## Screening of crystals of space group C2/c for a target effective hole mass

Which of 15 crystals of space group C2/c has an effective hole mass of 0.72 mₑ, within 0.10 mₑ, is determined by calculating the effective hole mass for one candidate at a time with PBE in VASP 6.6.1.

The table below lists the band gap of each candidate, taken from earlier calculations.

| candidate | band gap (eV) |
|---|---|
| AlTlH4 | 1.199 |
| Mg3Sc2N4 | 1.799 |
| ScAlGaN3 | 1.980 |
| Ca3Sc2N4 | 2.271 |
| BaCuAgO2 | 1.699 |
| YScGaN3 | 0.974 |
| La2SO6 | 4.755 |
| NaSbO2 | 1.484 |
| ScInN2 | 1.549 |
| Nb2O5 | 2.546 |
| GaAuS3 | 0.396 |
| TaBiSe4 | 0.497 |
| NaLiSi2 | 0.549 |
| GeSnO3 | 1.387 |
| GaAuO3 | 1.296 |

A trend is known from earlier results for crystals of space group C2/c: a larger band gap mostly goes with a larger effective hole mass. It is applied here to guide the choice. Calculation of the first candidate, GaAuO3, yields 1.21 mₑ. With the result too high, NaLiSi2 is calculated next, as its band gap of 0.549 eV is smaller. The value obtained is 1.04 mₑ. A smaller band gap is sought because the last value is too high. The candidate GaAuS3 (0.396 eV) is taken and gives 0.78 mₑ. A value of 0.78 mₑ is obtained for GaAuS3, within the tolerance of the target, and the search is ended.